A search among elemental crystals for a specified shear modulus

Among 10 elemental crystals, a crystal with a shear modulus of 14.7 GPa, within 3.0 GPa, is sought. The candidates are calculated individually with r2SCAN in VASP. Earlier calculations provide the mean nearest-neighbour distance for every candidate, as given in the following table.

| candidate | mean nearest-neighbour distance (Å) |
|---|---|
| La (P6_3/mmc) | 3.724 |
| Nb (Fd-3m) | 2.862 |
| Cu (hcp) | 2.532 |
| Si (diamond) | 2.356 |
| Zr (hcp) | 3.188 |
| Mn (bcc) | 2.410 |
| Te (P3_221) | 2.834 |
| Rh (P6_3/mmc) | 2.691 |
| Ti (bcc) | 2.816 |
| Sn (Cmcm) | 2.828 |

Among elemental crystals, a larger mean nearest-neighbour distance has in earlier results mostly gone together with a lower shear modulus. The search makes use of this tendency.

The search starts with Cu, and the result is 56.5 GPa. The result is too high, so a crystal with a larger mean nearest-neighbour distance is taken next: Nb, with a mean nearest-neighbour distance of 2.862 Å. It gives 48.6 GPa. Since the value exceeds the target, the next candidate has a larger mean nearest-neighbour distance. This is Zr (3.188 Å), which yields 41.3 GPa. The last value being too high, La follows, with a larger mean nearest-neighbour distance of 3.724 Å. It returns 13.9 GPa. Since the value is sufficiently close to the target of 14.7 GPa, this is the crystal that was being looked for. The search required four runs.